To find the strain along [0001] under uniaxial stress at which AlGaIn2O6 (P-6m2) attains a band gap of 1.656 eV, within 0.005 eV, we performed a series of PBE+D4 calculations with VASP. Structural relaxation had been carried out separately with PBE before the properties were computed. Since runs are possible only at 0, +1, +2 and +3 %, the answer is restricted to these values.

The search started from +2 %, which gives a value of 1.592 eV. The result lies below the target. Because one run alone does not indicate the direction of change, we carried out a second calculation at +1 %, which yields 1.626 eV. Drawing a straight line through the last two points suggests that the target is reached at roughly +0.1 %. At the nearest available setting, 0 %, the calculation yields 1.657 eV. The result is thus within the tolerance, and the search concluded after three runs in total.